Determination of the pressure at which AlCo (CsCl type) attains a specified volume per atom

Calculations with PET-OMAD-S in UPET 0.3.1 are used to establish the pressure that gives AlCo (CsCl type) a volume per atom of 10.62 Å³, to within 0.03 Å³. Runs are limited to the following settings: 0, 3, 6, 9 and 12 GPa.

Starting at 6 GPa, the calculation yields 10.89 Å³.

A value that is too high has been obtained up to this point. Given that pressure lowers the volume per atom, the next run is made at 12 GPa. The result is 10.60 Å³.

With this result inside the tolerance, the search is complete after two runs.

Interpolating between the runs, a value of exactly 10.62 Å³ is expected at about 11.59 GPa.